In this exercise, the mean nearest-neighbour distance of 11 crystals of three elements is calculated one candidate at a time, using PBE in CP2K 2026.2, until one comes within 0.0400 Å of 2.5656 Å. We already know the mean atomic mass of all the candidates. The values are listed below.

```
candidate          mean atomic mass (u)
GaAlAs2 (P3m1)                       62
Ti3AlB (Pm-3m)                       36
Ta3V7Ge6 (P-62m)                     83
BaReO3 (P6_3/mmc)                    74
ZrCoH3 (Cmcm)                        31
AlMoSi (P3_212)                      50
CaHgF4 (Cmmm)                        53
InBN2 (P-4m2)                        38
CdPb2Se3 (Immm)                     127
Hf4Si3Ge (P2/m)                     109
TaAlS4 (Cmmm)                        56
```

In earlier results for crystals of three elements, crystals with a higher mean atomic mass have usually had a larger mean nearest-neighbour distance. The search makes use of this trend.

First, InBN2 is calculated, giving a mean nearest-neighbour distance of 1.7978 Å. To bring the value up, we pick a crystal with a higher mean atomic mass: Hf4Si3Ge, at 109 u. This gives 2.7070 Å. This is too high, so the next candidate should have a lower mean atomic mass: Ta3V7Ge6, with 83 u. It gives 2.5352 Å. This is the crystal we were looking for, so the search stops here.